The search is for one of 9 crystals of space group P2/m that contain molybdenum with a density of states near the Fermi level of 0.790 states/eV per atom, give or take 0.020 states/eV per atom. Each candidate is calculated in turn with LAK in VASP 6.6.1. The atomic positions and cell shapes come from an earlier relaxation with r2SCAN. Each candidate's mean atomic mass is known in advance, as the table shows:

```
candidate  mean atomic mass (u)
ZrTi2MoC4                 41.37
Ti2NbMoC4                 41.58
TiTaMo4                  102.10
HfTi2MoC4                 52.28
AgMo3                     98.93
TiNbMo4                   87.43
ZrWMo2N4                  65.37
WMoN                      97.93
TiMo7                     89.94
```

Past results for crystals of space group P2/m that contain molybdenum point the way, since a higher mean atomic mass in these crystals has mostly come with a higher density of states near the Fermi level.

HfTi2MoC4 goes first, and its density of states near the Fermi level comes out at 0.356 states/eV per atom. The result is below the target, so we turn to a crystal with a higher mean atomic mass, namely AgMo3 (98.93 u), which gives 0.682 states/eV per atom. That is too low, so the next pick has a higher mean atomic mass: TiTaMo4, at 102.10 u. It gives 0.791 states/eV per atom. That settles it: this crystal is the one we were after.